A target mean nearest-neighbour distance sought across crystals of space group P-6m2

The aim is to identify, among 9 crystals of space group P-6m2, a crystal whose mean nearest-neighbour distance is 2.6600 Å to within 0.0400 Å. Candidates are calculated one after another with rev-vdW-DF2 using VASP.

The mean atomic mass of each candidate is already known and is listed below.

```
candidate,mean atomic mass (u)
Re2SeS3,91.3
TaSnTe4,135.0
WMo3Te6Se2,116.3
NbFeS4,46.2
B2AsN,27.6
ReW3S8,82.9
WMoSe4,99.3
B2PN,16.7
ZnPbS2,84.2
```

The search draws on a tendency seen in earlier results for crystals of space group P-6m2, where those with a higher mean atomic mass mostly also have a larger mean nearest-neighbour distance.

The first calculation, for WMoSe4, yields 2.5427 Å. Since the result is below target, WMo3Te6Se2 is chosen for its higher mean atomic mass of 116.3 u. It gives 2.6738 Å. The result is close enough to 2.6600 Å, so this is the crystal that was looked for. The search took two runs.